Screening crystals of space group Cm for a target mean nearest-neighbour distance

Runs with PBEsol in VASP are made on 9 crystals of space group Cm, one candidate at a time, to find one with a mean nearest-neighbour distance of 2.38 Å to within 0.02 Å.

Below, for each candidate, is its mean atomic mass, which is known beforehand.

```
candidate    mean atomic mass (u)
Zn4S3O                      46.71
Cu4HgSe2S3                  70.89
SnTeSe                     108.43
Zn5SeS4                     53.41
Al3Ga4Sb3N4                 55.80
Ti7NiSi8                    38.65
Al3Ga2In3N8                 42.31
Al5Ga3N8                    28.51
MgTaVO6                     39.13
```

Earlier results for crystals of space group Cm show that those with a higher mean atomic mass mostly have a larger mean nearest-neighbour distance, which guides the choice here.

We begin with MgTaVO6. Its mean nearest-neighbour distance is calculated as 1.82 Å. Since that is too low, Cu4HgSe2S3 is run next for its higher mean atomic mass (70.89 u). It gives 2.27 Å. That is too low, so a crystal with a higher mean atomic mass is next: SnTeSe, whose mean atomic mass is 108.43 u. It gives 2.80 Å. Left the search there after three runs. On present results and the search rule, the wanted mean atomic mass lies between 70.89 u and 108.43 u, but no candidate left untried comes within those bounds. The nearest miss was Cu4HgSe2S3 at 2.27 Å.